Calculations with r2SCAN in VASP are used to find at which biaxial strain in the (10-10) plane the volume per atom of WMo (R3) equals 15.54 Å³, within 0.03 Å³. Calculations are available only at -3.6, -2.4, -1.2 and 0 %.

A first run at 0 % yields 16.08 Å³.
The value found up to this point is too high. Stretching a crystal usually gives it more volume, so the search moves to -2.4 %, where the result is 15.71 Å³.
The last two runs, joined by a straight line, point to about -3.5 %. The nearest setting on offer is -3.6 %. It gives 15.54 Å³.
That is close enough to the target of 15.54 Å³, and the search stops here.